The aim here is to find the biaxial strain in the (0001) plane at which the density of SnS2 (CdI2 type) reaches 4.31 g/cm³, within 0.01 g/cm³. Calculations with r2SCAN+D3(BJ) in GPAW 26.7.0 provide the answer. Because runs can only be performed at 0, +1, +2 and +3 %, the question comes down to choosing among these settings.

The first run, at 0 %, gives 4.41 g/cm³. So far the result is too high. Physics offers a guide here: stretching a crystal usually lowers its density. Following that hint, the next run uses +1 % and yields 4.36 g/cm³. On a linear estimate, the target lies at about +2.0 %. The nearest setting that can be used is +2 %, and it gives 4.31 g/cm³. That falls inside the tolerance, which brings the search to a close.